RuBiO3 (R3c): shear strain between [0001] and [1-100] required for a target mean nearest-neighbour distance

Question: at which shear strain between [0001] and [1-100] does the mean nearest-neighbour distance of RuBiO3 (R3c) reach 2.124 Å, within 0.001 Å? Answered by calculations with SevenNet-l3i5 in SevenNet. Available settings for the runs: 0, +2.25, +4.5 and +6.75 %. No other values can be run.

First run at +4.5 %: 2.120 Å.

Result too low, direction unknown from one point. Run at +6.75 % gives 2.116 Å.

Straight-line estimate: +2.2 %. Next run at the nearest available setting, +2.25 %. Result 2.124 Å.

That meets the target 2.124 Å within tolerance. Search stopped after three runs.